Let me now determine at which biaxial strain in the (0001) plane the density of Ni3Sb (P6_3/mmc) equals 9.891 g/cm³ to within 0.008 g/cm³. I calculate it with PBEsol, running the unnamed code. The runs I have available cover 0, +0.5, +1 and +1.5 % and nothing in between.

To start, I take 0 % and get 9.946 g/cm³. Since the value is too high and stretching a crystal usually lowers its density, I shift to +1 %. The result there is 9.844 g/cm³. From a straight line through the two latest points I estimate about +0.54 %. So I run at +0.5 %, the nearest setting available, and find 9.895 g/cm³. With 9.895 g/cm³ at +0.5 %, I have reached 9.891 g/cm³ within the tolerance, after three runs in total.

I collect every run from the steps above in the following table, in the order in which they were made.

\begin{tabular}{lr}
\hline
strain (\%) & density (g/cm³) \\
\hline
0 & 9.946 \\
1 & 9.844 \\
0.5 & 9.895 \\
\hline
\end{tabular}